### Finding a crystal with a given surface energy among films that contain indium

Using PET-OMat-S in UPET 0.3.1, we look through 12 films that contain indium one by one for a surface energy of 1.40 J/m², within 0.04 J/m².

The table below lists the mean nearest-neighbour distance for each candidate, taken from earlier calculations.

```
candidate        crystal structure    film  mean nearest-neighbour distance (Å)
NbInNi2(110)                P4/mmm   8.9 Å                                 2.55
ScGaInN3(11-20)               P3m1   6.3 Å                                 2.04
In3Sb2As(100)                I-4m2   9.0 Å                                 2.77
Li3In2(10-11)                 R-3m  11.7 Å                                 2.86
InN(001)                 rock salt   9.3 Å                                 2.33
Sc4InN5(110)                I4/mmm   6.8 Å                                 2.21
AlIn2Sb3(11-20)               P3m1   6.8 Å                                 2.78
AlGaInP3(010)                 Imm2   4.0 Å                                 2.35
GaInN2(100)                 Pmn2_1   6.8 Å                                 1.96
VInC2(10-10)                P6_3mc  14.8 Å                                 1.95
GaIn2P3(100)                 I-4m2   6.1 Å                                 2.48
InAu3(100)                    Pmmn   7.2 Å                                 2.93
```

Among films that contain indium, a larger mean nearest-neighbour distance has mostly gone with a lower surface energy in earlier results. We use this to choose the next candidate.

The search begins with Li3In2(10-11), giving 0.65 J/m².

Too low, then, so we look for a smaller mean nearest-neighbour distance and pick Sc4InN5(110) (2.21 Å). The result is 1.03 J/m².

This is below the target, so we move to a crystal with a smaller mean nearest-neighbour distance, namely GaInN2(100) (1.96 Å), which gives 1.25 J/m².

The value falls short of the target, which points to a smaller mean nearest-neighbour distance. The next candidate is VInC2(10-10), with 1.95 Å, giving 1.39 J/m².

This crystal is the one sought, which ends the search after four runs.